To find which of 11 crystals with the Heusler structure reaches a Young's modulus of 79.64 GPa (within 8.00 GPa), I ran PET-OMat-S in UPET on one candidate after another. From earlier calculations I already had the volume per atom of each candidate:

```
candidate	volume per atom (Å³)
Al2NiRu	12.77
TaV2W	15.24
MgCdAg2	18.96
AlGaCo2	11.76
TiBeCo2	10.88
CrCo2Si	11.20
Li2LaPb	22.67
MnCo2Si	11.16
Li2GdIn	20.70
AlGaNi2	12.14
LiAgPd2	15.51
```

In earlier results for crystals with the Heusler structure, the ones with a larger volume per atom mostly had a lower Young's modulus, which is what I used here. For LiAgPd2, my first candidate, the Young's modulus is 41.48 GPa. The value is too low, so AlGaNi2 is tried next for its smaller volume per atom of 12.14 Å³. It gives 151.74 GPa. The straight line through the last two points hits the target around a volume per atom of 14.34 Å³. TaV2W is closest among the rest, with 15.24 Å³, and gives 83.06 GPa. This is the one, and the search ends here.